### Picking out one of the crystals that contain sulfur by its band gap

Among 11 crystals that contain sulfur, I'm looking for one whose band gap comes to 2.154 eV, within 0.040 eV. Method: G0W0@PBE in VASP, one candidate per run. Structures: relaxed earlier with PBE+D3(BJ), then used as they were. The candidates, with their mean atomic mass, which is known already:

| candidate | structure | mean atomic mass (u) |
|---|---|---|
| TiSiS4 | P-4m2 | 34.0 |
| ZrSnSeS3 | P3m1 | 64.2 |
| CdSnS2 | R3m | 73.8 |
| Al2Ga2Te2SeS | P3m1 | 70.0 |
| SnSeS | C2/m | 76.6 |
| Ga2SeS | P2_1/m | 62.6 |
| ZrPtSe2S2 | Pm | 84.7 |
| ZrTiS6 | Pm | 41.4 |
| Al2SeS | P-3m1 | 41.2 |
| SeS2 | C2 | 47.7 |
| InS | P-6m2 | 73.4 |

Among crystals that contain sulfur, a higher mean atomic mass has mostly gone with a smaller band gap in earlier results, so the search uses that as a guide.

1. Starting with ZrPtSe2S2, the calculated band gap is 0.907 eV.
2. Too low. Going to a lower mean atomic mass, I picked Al2SeS (41.2 u), which gives 2.122 eV.

This crystal fits the target of 2.154 eV. The search ends here.